Using HSE03 in VASP, I searched for the thickness of a film with (11-20) faces that gives Mg2BrCl3 (P-6m2) an ionisation energy of 7.39 eV, within 0.01 eV. The geometries used here had been relaxed with PBEsol in advance. I could only run the calculations at 4.3, 6.5, 8.6 and 10.8 Å.

At 4.3 Å, the first result is 7.77 eV. At the extreme setting used first, the computed value is too high. The remaining settings lie on a single side, and 6.5 Å is taken next. It gives 7.39 eV. With this, the search is done. The result is within the tolerance, and it took two runs.